A target maximum zone-centre phonon frequency without LO shift among crystals that contain molybdenum

Candidates: 11 crystals that contain molybdenum. Target maximum zone-centre phonon frequency without LO shift: 240.65 cm⁻¹, within 20.00 cm⁻¹. Method: PBEsol in VASP, one candidate at a time.

Earlier calculations supply the mean nearest-neighbour distance for each candidate. The table below gives them.

\begin{tabular}{lrr}
\hline
candidate & structure & mean nearest-neighbour distance (Å) \\
\hline
WMoO6 & P4/mmm & 1.8979 \\
MoSiN2 & P4/mmm & 2.1218 \\
AlRh2Mo & P4/mmm & 2.5999 \\
AlMoB & Cmcm & 2.1494 \\
Hf2MoC2N & I4mm & 2.2152 \\
Al5RhMo2 & P4/mmm & 2.6916 \\
Ti2RuMo & P4/mmm & 2.6610 \\
Cs4MoS4 & P-43m & 2.8219 \\
Ti2AlMo & Heusler & 2.7222 \\
MoN & P6\_3/mmc & 2.1468 \\
Ta2CdMo & Heusler & 2.8256 \\
\hline
\end{tabular}

Earlier results for crystals that contain molybdenum show a trend. Those with a larger mean nearest-neighbour distance mostly have a lower maximum zone-centre phonon frequency without LO shift. This guides the choice.

Candidate one is Al5RhMo2. Result: 369.02 cm⁻¹. The result exceeds the target. So the search moves to a larger mean nearest-neighbour distance, picking Ta2CdMo (2.8256 Å). The result is 194.13 cm⁻¹. By a linear estimate, the target lies near a mean nearest-neighbour distance of 2.7900 Å. The next candidate is Cs4MoS4 (2.8219 Å), the closest left. It gives 362.12 cm⁻¹. The search is complete, with three runs made in total. It did not find the wanted crystal. Its mean nearest-neighbour distance should be between 2.8219 Å and 2.8256 Å, judging by the results and the search rule. The untried candidates all lie outside that range. Ta2CdMo's result of 194.13 cm⁻¹ was the closest.